The question is which thickness of a film with (11-20) faces gives LiCuS (P6_3/mmc) an ionisation energy of 5.506 eV, allowing 0.030 eV. It is settled by PBE calculations in the unnamed code. Runs exist for 3.9, 5.8, 7.8 and 9.7 Å only.

The search begins at 7.8 Å, with a result of 5.417 eV. This is too low. A single run does not show which way to go, so a second run is made at 9.7 Å. It gives 5.500 eV. The search is complete after two runs, since the result lies within the tolerance.